**Dependence of the mean nearest-neighbour distance of BAsC2 (Pmm2) on biaxial strain in the (100) plane**

At which biaxial strain in the (100) plane does BAsC2 (Pmm2) attain a mean nearest-neighbour distance of 1.773 Å, to within 0.002 Å? This was determined from PBEsol calculations performed with VASP. Calculations are available only at the following settings: -1, 0, +1 and +2 %.

An initial calculation at 0 % yields 1.750 Å.

Because stretching a crystal usually moves its atoms apart, a value that is too low indicates on which side the target lies. The next run was therefore made at +2 % and yielded 1.773 Å.

The tolerance is thus satisfied, and the search terminates after two runs.